We require the biaxial strain in the (0001) plane that brings the volume per atom of Bi2SbTe3 (P-3m1) to 32.85 Å³ (tolerance 0.02 Å³). Runs were made with VASP 6.6.1 at the r2SCAN level. Calculations can only be run at the following settings: -2.4, -1.6, -0.8 and 0 %.

At −0.8 % the result is 32.53 Å³. That is too low. To establish the direction, a second run at 0 % was made, giving 32.52 Å³. The last step went the wrong way, so the next run was at −1.6 %, on the other side. It gives 32.75 Å³. The last two runs, joined by a straight line, point to about −2.30 %. The run at −2.4 %, the nearest available, gives 32.85 Å³. This meets the target of 32.85 Å³ within tolerance. The search is complete after four runs.